Adjusting pressure to reach a target lattice parameter a for Ta5NbC6 (P-6)

PBE calculations in VASP are used to find the pressure at which Ta5NbC6 (P-6) has a lattice parameter a of 5.2943 Å, to within 0.0030 Å. Calculations can be done at 0, 1.5, 3 and 6 GPa only.

The first run, at 0 GPa, gives 5.3071 Å. The last result is too high, and pressure usually shortens the lattice parameters. The next run therefore uses 3 GPa and gives 5.2801 Å. A straight line through the last two runs reaches the target at about 1.4 GPa. Nearest available setting: 1.5 GPa, giving 5.2934 Å. This meets the target: 1.5 GPa, with 5.2934 Å.